# Search for a target maximum atomic spin moment among crystals with the half-Heusler structure

Which of 13 crystals with the half-Heusler structure has a maximum atomic spin moment of 5.6 μB, within 0.2 μB? To answer this, the maximum atomic spin moment is calculated for one candidate at a time with PBEsol in VASP 6.6.1.

Values of the mean nearest-neighbour distance, taken from earlier calculations, are shown for every candidate in the table.

```
candidate  mean nearest-neighbour distance (Å)
VNiSb                                     2.52
LiTbPb                                    2.87
HoPtSb                                    2.83
MnPtSb                                    2.66
HoAuSn                                    2.89
ErNiBi                                    2.77
VNiP                                      2.33
NiReGe                                    2.42
TbMgPb                                    3.01
FeNiSb                                    2.50
GdPtBi                                    2.89
ErZnPb                                    2.88
VNiAs                                     2.40
```

Previous results show a trend within crystals with the half-Heusler structure: a larger mean nearest-neighbour distance mostly goes with a larger maximum atomic spin moment. The search uses this to choose. For the first candidate, NiReGe, the maximum atomic spin moment comes out as 0.7 μB. Since the result falls short of the target, the next candidate is TbMgPb, with a larger mean nearest-neighbour distance of 3.01 Å. Its result is 5.6 μB. In total two runs were needed to find the crystal that was looked for.